**Finding the biaxial strain in its plane that gives FeCoO4 (single layer) a chosen work function**

The work function of FeCoO4 (single layer) is to be brought to 7.394 eV, within 0.006 eV, by a suitable choice of biaxial strain in its plane. The calculations use PBEsol in Quantum ESPRESSO. For this question the available settings are 0, +1, +2 and +3 %. No other values can be computed.

The first run, at 0 %, gives 7.435 eV. The first run used a setting at one end of the available range, and its result was too high. Only settings on one side of it remain, so the next run uses +2 %, which gives 7.352 eV.

Following a straight line through the last two runs, the target lies near +1.0 %. The next run uses +1 %, the nearest setting, and gives 7.397 eV. The target, 7.394 eV, is reached within the tolerance, so the search ends.